# Finding the share of Ta replaced by W at which TaC (rock salt) reaches a target mean nearest-neighbour distance

Calculations with PBEsol in the unnamed code were used to determine the share of Ta replaced by W at which TaC (rock salt) attains a mean nearest-neighbour distance of 2.221 Å, within 0.002 Å. Only the settings 0, 25, 50, 75 and 100 % are accessible in the present set of runs.

Starting from 100 %, we obtain 2.173 Å.

50 % was tried next, because the first run, made at the end of the range of settings, gave a value that was too low and left candidates on one side only. It gave 2.195 Å.

Moving further in the same direction, to 25 %, yields 2.208 Å.

A straight line through the last two runs reaches the target at about 0 %. The nearest available setting, 0 %, gives 2.220 Å.

This lies within the tolerance, and the search for 2.221 Å ended after four runs.